We determine the pressure at which the mean nearest-neighbour distance of LaSbI2N2 (Pmm2) reaches 2.5175 Å within 0.0020 Å, using PBE+D3(BJ) calculations in VASP. We considered exclusively the values 0, 1, 2 and 4 GPa.

Starting from 4 GPa, the result is 2.4695 Å.

Because pressure usually brings the atoms closer together, a result that is too low points to 1 GPa as the next setting. This run gives 2.5041 Å.

A straight line through the last two runs reaches the target near -0.2 GPa. The nearest available setting, 0 GPa, gives 2.5179 Å.

This value is within the tolerance, and the search stops here after three runs.